# Matching a target maximum zone-centre phonon frequency without LO shift within a set of crystals of space group P3m1

Among 13 crystals of space group P3m1, we look for one with a maximum zone-centre phonon frequency without LO shift of 408.5 cm⁻¹, within 10.0 cm⁻¹, calculating the maximum zone-centre phonon frequency without LO shift with MACE-MPA-0 in MACE 0.3.16 for one candidate at a time. The mean atomic mass of each candidate is already available, as the following table shows.

| candidate | mean atomic mass (u) |
|---|---|
| CuAgIrMo | 114.90 |
| BeCd3Se2S2 | 71.04 |
| NiAuSnSb | 124.03 |
| TaRuCN | 77.01 |
| MgZn2CdTe4 | 97.23 |
| MnPbAsP | 92.01 |
| La2Lu2Y2O9 | 63.30 |
| VCr2WN4 | 49.35 |
| Ga2AsN | 57.09 |
| MnFeCo9Pt | 69.69 |
| Co7Ag2Sn3 | 82.03 |
| GaCuPtAs | 100.82 |
| InCuAu | 125.11 |

For crystals of space group P3m1, earlier results indicate that the maximum zone-centre phonon frequency without LO shift is mostly lower where the mean atomic mass is higher. We rely on this when choosing candidates.

The search starts with MnPbAsP, which gives 304.4 cm⁻¹. Since the value is too low, the next candidate should have a lower mean atomic mass. We chose BeCd3Se2S2, with 71.04 u, and found 509.0 cm⁻¹. Drawing a straight line through the last two points, we expect the target at a mean atomic mass of roughly 81.34 u. Co7Ag2Sn3, at 82.03 u, is the nearest of those remaining and gives 218.5 cm⁻¹. The last two results, joined by a straight line, suggest a mean atomic mass of about 74.84 u. Among the remaining crystals, TaRuCN with 77.01 u is closest. Its result is 408.6 cm⁻¹. This meets the target of 408.5 cm⁻¹ within the tolerance, so the search ends with this crystal.